The minimum direct gap of Sn2TeSe (single layer) is to reach 0.78 eV, within 0.02 eV, by choice of the biaxial strain in its plane. Runs use HSE06 in VASP. The settings open to calculation are -2.4, -1.2, 0, +1.2 and +2.4 %, and no others.

First run at 0 %: 0.89 eV. This is too high, and one run does not show which way to go. A second run at +2.4 % gives 1.13 eV. A straight line through the last two runs reaches the target at about -1.1 %. The nearest available setting, -1.2 %, gives 0.77 eV. That is close enough to the target, so the search stops here.